**Which of the crystals that contain cobalt meets a target formation energy?**

Among 8 crystals that contain cobalt, we seek one with a formation energy of -0.18 eV/atom to within 0.02 eV/atom, calculating the formation energy with MACE-MPA-0 in MACE 0.3.16 for one candidate at a time.

For each candidate, the mean nearest-neighbour distance is already available from earlier calculations and is reported below.

```
candidate    structure  mean nearest-neighbour distance (Å)
CoNiRu2           Pmmm                                 2.59
Co4CuRu           C2/m                                 2.51
Al7Co             Pmmm                                 2.65
Al2FeCo        Heusler                                 2.47
Fe3Co3Ni2Pd       P31m                                 2.49
CoNiCu            P3m1                                 2.48
CoPdGe2           Pmm2                                 2.46
Al2Co           P4/mmm                                 2.43
```

Previous results for crystals that contain cobalt reveal a positive correlation: those with a larger mean nearest-neighbour distance mostly exhibit a higher formation energy. This informs the order of evaluation. We begin with CoNiRu2, for which the formation energy is 0.18 eV/atom. With the value too high, a smaller mean nearest-neighbour distance is sought, and CoNiCu (2.48 Å) is selected. It returns 0.06 eV/atom. Since the result lies above the target, the next candidate should have a smaller mean nearest-neighbour distance. The choice is Al2Co (2.43 Å), giving -0.43 eV/atom. A linear estimate from the last two results suggests that the target corresponds to a mean nearest-neighbour distance near 2.46 Å. The nearest remaining candidate is CoPdGe2, with 2.46 Å, which yields -0.17 eV/atom. The target is reproduced within the tolerance, and this crystal is accordingly selected.